This search determines the biaxial strain in the (11-20) plane that brings the mean nearest-neighbour distance of AlGa2As2P (P3m1) to 2.416 Å, within 0.002 Å. Calculations use SCAN and are performed in VASP. Runs are available only at the following settings: -1.5, -0.75, 0, +0.75 and +1.5 %.

The initial calculation at 0 % yields 2.409 Å.

As stretching a crystal usually moves its atoms apart, a value that is too low indicates on which side to continue. The next run uses +0.75 % and yields 2.417 Å. This value lies within the tolerance around the target of 2.416 Å, so the search stops here.